Which of 15 films that contain phosphorus has an ionisation energy of 8.446 eV, within 0.030 eV? We calculate the ionisation energy for one candidate at a time, with PBEsol in VASP.

Earlier calculations give the band gap of each candidate. The table lists them.

| candidate | crystal structure | film | band gap (eV) |
|---|---|---|---|
| AlIn4As3P2(100) | I-4m2 | 8.4 Å | 1.09 |
| CdGeP2(11-20) | R3m | 4.0 Å | 1.26 |
| AlGa2In2P5(11-20) | R3m | 4.0 Å | 1.85 |
| In5P3N2(100) | Imm2 | 5.8 Å | 0.64 |
| GaP(11-20) | wurtzite | 9.6 Å | 1.51 |
| Na3P(0001) | P6_3/mmc | 17.5 Å | 0.48 |
| AlGa2In3P6(100) | C2 | 6.0 Å | 0.72 |
| In2AsP(11-20) | P3m1 | 8.4 Å | 1.29 |
| Ga3In2As3P2(010) | Imm2 | 8.1 Å | 0.79 |
| Al2Ga3AsP4(010) | Cm | 3.9 Å | 1.84 |
| Al4GaP5(100) | I-4 | 4.3 Å | 0.69 |
| Al3Ga2AsP4(11-20) | R3m | 7.8 Å | 1.15 |
| AlPO4(100) | I-4 | 7.6 Å | 3.72 |
| In6SbAs2P3(10-10) | P31m | 12.8 Å | 0.85 |
| Al3Sb2P(100) | Imm2 | 10.5 Å | 0.59 |

A rule of thumb guides the next pick. In earlier results for films that contain phosphorus, those with a larger band gap mostly have a higher ionisation energy.

In6SbAs2P3(10-10) comes first. It gives 4.954 eV. Too low. AlPO4(100) has a larger band gap, namely 3.72 eV, so it comes next. It gives 8.427 eV. That is close enough to 8.446 eV. The search among the crystals ends here.